Which crystal, of 14 silicon-doped crystals, reaches a substitution energy of 2.681 eV, within 0.300 eV? Candidates are calculated singly with PBEsol in the unnamed code. Each candidate's change in volume per atom is already known from earlier calculations, as listed below.

```
candidate     crystal structure                                                               defect  change in volume (%)
Al2InAsP2                  P3m1                                           Si-doped, cell of 54 atoms                −0.041
HgTe                zinc blende                                           Si-doped, cell of 54 atoms                −1.314
MgSe                   wurtzite                                           Si-doped, cell of 72 atoms                 0.390
AlGa4InAs2P4                 Cm                                           Si-doped, cell of 36 atoms                 0.491
SrN6                       Fddd                                           Si-doped, cell of 42 atoms                 2.418
ScZnAlO4                    R3m                                           Si-doped, cell of 28 atoms                 0.406
AlPt3                    I4/mcm                                           Si-doped, cell of 32 atoms                −0.064
Al3Cu2                    P-3m1                                           Si-doped, cell of 30 atoms                −0.120
MgScGaSnN4                   Pm  Si-doped, +3.6% biaxial strain in the (100) plane, cell of 32 atoms                 4.360
AlGa3O6                      Cm                                           Si-doped, cell of 30 atoms                 0.621
Y2O3                       C2/m                                           Si-doped, cell of 45 atoms                 2.876
In2Ge2O7                   C2/m                                           Si-doped, cell of 33 atoms                −1.888
ThRu2Ge2                 I4/mmm                                           Si-doped, cell of 25 atoms                −0.545
AlGa7N8                      Cm                                           Si-doped, cell of 48 atoms                 3.142
```

Earlier results for silicon-doped crystals suggest that a larger change in volume per atom usually comes with a higher substitution energy. The search uses this.

For Si-doped AlPt3, the first candidate, the substitution energy comes out as 0.756 eV.

The result falls short of the target, so a crystal with a larger change in volume per atom follows. Si-doped AlGa3O6, with 0.621 %, gives −0.528 eV.

Si-doped AlGa3O6 breaks the rule of thumb by moving away from the target. The change in volume per atom is not the only factor. The search continues from here. Since the value is too low, Si-doped Y2O3 is tried next for its larger change in volume per atom of 2.876 %. It gives 10.137 eV.

Since the value is too high, Si-doped SrN6 is tried next for its smaller change in volume per atom of 2.418 %. It gives 2.855 eV.

The result lies within the tolerance, so this is the crystal being sought.